For Ti3Al (P6_3/mmc), we want the biaxial strain in the (0001) plane that gives a mean nearest-neighbour distance of 2.8036 Å within 0.0040 Å. Calculations with PBE in GPAW settle this. Only the settings -2.25, -1.5, -0.75 and 0 % are available for runs.

Starting at 0 %, we get 2.8275 Å.

The current result is too high. We know that stretching a crystal usually moves its atoms apart, so we move to −1.5 %, and the value there is 2.7940 Å.

A straight line through the last two runs reaches the target at about −1.07 %. The nearest available setting is −0.75 %, which gives 2.8117 Å.

There is no setting that works here. The target of 2.8036 Å falls between the results for −1.5 % and −0.75 %, two neighbouring settings, and both miss it by more than the tolerance. −0.75 % is nearer, at 2.8117 Å. A straight-line estimate gives about −1.09 %.